Finding the biaxial strain in the (001) plane that gives AlRu (CsCl type) a chosen Fermi velocity

For AlRu (CsCl type), the question is which biaxial strain in the (001) plane brings the Fermi velocity to 5.851 ×10⁵ m/s within 0.020 ×10⁵ m/s. Calculations with PBE in FLEUR MaX-R8.1 were used to find out. All structures had first been relaxed with PBEsol, and these relaxed structures were then used for the calculations. In practice, runs were possible at the following settings and no others: -3, -1.5, 0, +1.5 and +3 %.

The first run, at −1.5 %, gives 5.758 ×10⁵ m/s. As the value is too low and the right direction is not yet known, the next run was at 0 %. It gives 5.663 ×10⁵ m/s.

The last two runs, joined by a straight line, point to about −3.0 %. At −3 %, the closest setting to that, the value is 5.841 ×10⁵ m/s. This meets the target: at −3 % the value is 5.841 ×10⁵ m/s, after three runs in total.